**Screening crystals that contain tellurium for a target band gap**

This search covers 10 crystals that contain tellurium. We seek a band gap of 2.18 eV within 0.09 eV. Each candidate is calculated in turn with r2SCAN in VASP. All geometries had been optimized with PBEsol before this work. The known mean atomic masses of the candidates are as follows.

```
candidate          mean atomic mass (u)
Mg3Te2Se (P-3m1)                  67.85
CdPbTe2O6 (Pm)                    67.08
Hg2Pb3Te5 (C2/m)                 166.08
CdSnTeSe (Pmm2)                  109.42
RbAuTe (Pmma)                    136.68
MgCdTe2 (R3m)                     97.98
MgTe (wurtzite)                   75.95
Ga2In6Te6SeS (P1)                106.56
MnTe (R-3m)                       91.27
BaBeTe2 (P3m1)                   100.39
```

For crystals that contain tellurium, mean atomic mass and band gap mostly move in opposite directions in earlier results. A higher mean atomic mass therefore suggests a smaller band gap.

First, MgCdTe2: the band gap is 1.91 eV. Since the value is too low, we try MnTe. Its mean atomic mass of 91.27 u is lower. The result is 0.41 eV. Against expectation, MnTe moved the result away from the target. Mean atomic mass is only part of the picture. The search continues. Since the value is too low, we try CdPbTe2O6. Its mean atomic mass of 67.08 u is lower. The result is 2.20 eV. The tolerance is met. The search is complete after three runs.